## Identification of a crystal with a specified band gap among crystals of three elements

This section describes a search among 15 crystals of three elements for a band gap of 5.9 eV, with a tolerance of 0.2 eV. Calculations are performed with LC-ωPBE in VASP 6.6.1, one candidate at a time. Prior to these calculations, all structures were relaxed with r2SCAN.

Before the search, the mean atomic mass of each candidate is already available, as shown in the following table.

| candidate | structure | mean atomic mass (u) |
|---|---|---|
| Sr2TeS | R-3m | 83.7 |
| BaMgO2 | P4/mmm | 48.4 |
| SrSiO3 | cubic perovskite | 32.7 |
| Zn3HgTe4 | P-43m | 113.4 |
| ZrSi3C4 | Amm2 | 27.9 |
| LiTlC | half-Heusler | 74.4 |
| HgZnTe2 | P-4m2 | 130.3 |
| LiNbO3 | R3c | 29.6 |
| Cd2TeS | R3m | 96.1 |
| Al2SbP | R3m | 51.7 |
| ZnHg3Te4 | P-43m | 147.2 |
| SrTiO3 | cubic perovskite | 36.7 |
| HfSi3C4 | Amm2 | 38.8 |
| SiPbO3 | cubic perovskite | 56.7 |
| Cu2SiSe3 | Cc | 65.3 |

Candidates are selected using a trend found in earlier results for crystals of three elements: those with a higher mean atomic mass mostly have a smaller band gap. The search starts with ZnHg3Te4, which gives 4.7 eV. The last result falls short of the target. A candidate with a lower mean atomic mass is therefore calculated: HgZnTe2 (130.3 u), which yields 5.3 eV. Drawing a straight line through the last two points, the target should sit near a mean atomic mass of 113.4 u. Zn3HgTe4 is nearest among those left, with 113.4 u, and comes out at 5.9 eV. The search ends here, since this crystal reaches the target of 5.9 eV within the tolerance after three runs.